# Data for crystals that contain germanium: locating a given minimum direct gap

Which of 11 crystals that contain germanium has a minimum direct gap of 5.95 eV, within 0.20 eV? To answer this, the minimum direct gap is calculated for one candidate at a time with G0W0@PBE in VASP 6.6.1. The geometries were taken from an earlier relaxation with PBE. Each candidate is listed below together with its mean atomic mass, which is already known.

```
candidate	mean atomic mass (u)
GePb2O6 (C2)	64.8
TiGeO3 (Amm2)	33.7
Si2Ge (C2/m)	42.9
TiGeO4 (F-43m)	30.7
Si2Ge3Sn (I-4m2)	65.5
MgGeSeS (R3m)	52.0
SiGe (P2_1/m)	50.4
SiGeO4 (I-4)	27.5
SiGeSn2O8 (Cmm2)	38.8
Si7Ge (I-42m)	33.7
GeO2 (P6_222)	34.9
```

Previous work on crystals that contain germanium shows that a higher mean atomic mass usually goes with a smaller minimum direct gap. Within crystals that contain germanium, this serves as a guide when choosing which candidate to calculate. Beginning with GePb2O6, the result is 0.55 eV. That falls short, so the next candidate is SiGeSn2O8, with a lower mean atomic mass of 38.8 u. The calculation gives 2.71 eV. Since the result falls short of the target, SiGeO4 is chosen next for its lower mean atomic mass of 27.5 u. Its value is 7.78 eV. A linear estimate based on the last two results puts the required mean atomic mass at about 31.6 u. The nearest candidate left is TiGeO4, with 30.7 u, and the calculation gives 6.88 eV. Too high, so the search moves to a higher mean atomic mass. GeO2, at 34.9 u, yields 5.84 eV. This crystal matches the target within the tolerance and is the one sought.